Which of these 14 crystals that contain lead has a volume per atom of 11.42 Å³, give or take 0.80 Å³? We work through them one by one with MACE-MPA-0 runs in MACE.

The mean atomic mass of each candidate is already known:

| candidate | structure | mean atomic mass (u) |
|---|---|---|
| HfPbO3 | I4/m | 86.74 |
| Li4PbO4 | Cmcm | 33.22 |
| Ge2Pb2Te3Se | Pmmm | 127.68 |
| Zn2PbSe3 | Immm | 95.81 |
| Cd2Pb3Se5 | C2/m | 124.13 |
| Sr2PbO3 | Immm | 71.74 |
| Ba2NbPbO6 | P4/mmm | 67.08 |
| Ge13Pb3 | P3m1 | 97.86 |
| BaRu3Pb2O9 | P4/mmm | 66.60 |
| SnPbSb2Cl2O4 | Amm2 | 70.43 |
| Pb5Te3Se2 | C2/m | 157.67 |
| Ba2PdPbO4 | I4/mmm | 81.53 |
| Li4ZrPbO6 | C2 | 35.18 |
| CoPb2TeSe2 | P3m1 | 126.48 |

Earlier work on crystals that contain lead suggests a rule of thumb: where the mean atomic mass is higher, the volume per atom is mostly larger too. We follow it here. Run 1 is Pb5Te3Se2, and the volume per atom comes out as 33.40 Å³. Too high, so we chose Li4ZrPbO6, with a lower mean atomic mass of 35.18 u. It gives 10.90 Å³. This is the crystal we were looking for, found after two runs.